Starting from 12 crystals with the Heusler structure, candidates were calculated one by one with PBEsol in VASP 6.6.1 to find one with a density of 9.902 g/cm³, within 0.300 g/cm³. The mean atomic mass was available for all candidates before the search and is shown in the following table.

| candidate | mean atomic mass (u) |
|---|---|
| NiCu2Sn | 76.12 |
| Ti2AlMo | 54.67 |
| NiAg2Sn | 98.29 |
| InNi2Ge | 76.21 |
| Y2ZnCu | 76.68 |
| LiCo2Ge | 49.36 |
| LiIn2Sn | 88.82 |
| MnPd2Sb | 97.38 |
| NiAu2Sn | 142.84 |
| VInFe2 | 69.36 |
| Li2AlIn | 38.92 |
| NbPtRu2 | 122.53 |

Among crystals with the Heusler structure, a higher mean atomic mass mostly went with a higher density in earlier results, and the search made use of this.

The search began with LiCo2Ge, whose density came out as 7.767 g/cm³.

This was too low, so a crystal with a higher mean atomic mass came next: NiCu2Sn, with a mean atomic mass of 76.12 u. It gave 9.468 g/cm³.

A straight line through the last two results put the target at a mean atomic mass of about 82.95 u. Of the crystals left, LiIn2Sn came nearest (88.82 u), and it gave 6.118 g/cm³.

The result for LiIn2Sn moved away from the target, against the rule of thumb, so the mean atomic mass was not all that mattered. The search continued. Being too low, this pointed to a crystal with a higher mean atomic mass. The choice was NiAu2Sn, with 142.84 u, and it gave 14.384 g/cm³.

From the last two results, a straight line pointed to a mean atomic mass of about 113.55 u. The remaining crystal closest to this was NbPtRu2, with 122.53 u. Its result was 13.677 g/cm³.

This was too high, so a crystal with a lower mean atomic mass came next: MnPd2Sb, with a mean atomic mass of 97.38 u. It gave 10.028 g/cm³.

This was the crystal that had been looked for, and the search ended after six runs.